Finding the biaxial strain in the (001) plane that gives GaAgTe2 (I-42d) the wanted mean nearest-neighbour distance

The aim here is to find the biaxial strain in the (001) plane at which GaAgTe2 (I-42d) has a mean nearest-neighbour distance of 2.6649 Å, within 0.0004 Å. The calculations use PBEsol in GPAW 26.7.0. Runs exist for 0, +0.5, +1 and +1.5 % and for no other settings.

We start at 0 %, which gives 2.6620 Å. So far the result is too low. We know that stretching a crystal usually moves its atoms apart, so the search moves to +0.5 %. That run gives 2.6647 Å. It is within the tolerance, so the search is done after two runs.